# Finding the pressure that gives SiPbAsP (R3m) a chosen Fermi velocity

For SiPbAsP (R3m), the question is at which pressure the Fermi velocity reaches 10.25 ×10⁵ m/s, within 0.04 ×10⁵ m/s. Calculations with rev-vdW-DF2 in VASP answer it one run at a time. The calculations can only be carried out at a fixed set of settings, namely 0, 2, 4 and 8 GPa.

At 0 GPa, the starting point, the result is 10.04 ×10⁵ m/s. The first run already used a setting at one end of the available range, and its result came out too low. That leaves only settings on one side to try, so the next run uses 2 GPa. It gives 10.23 ×10⁵ m/s. The target of 10.25 ×10⁵ m/s has now been reached closely enough, and the search finishes after two runs.